**Search over biaxial strain in the (001) plane for a target strain normal to the plane of BaSrHf2O6 (P4/mmm)**

Target: a strain normal to the plane of 0.774 % (within 0.100 %) for BaSrHf2O6 (P4/mmm). The biaxial strain in the (001) plane is varied and each setting is calculated with PBEsol in VASP 6.6.1. The answer is limited to the computed settings, which are -3, -1.5, +1.5 and +3 %.

A first calculation at +1.5 % yields -0.634 %. The last result is too low. As a crystal that is stretched in a plane usually gets thinner across it, the next candidate is -3 %, whose run gives 1.461 %. The last two results, joined by a straight line, point to about -1.5 %. At -1.5 %, the nearest setting, the result is 0.706 %. This satisfies the tolerance. No more settings are tried.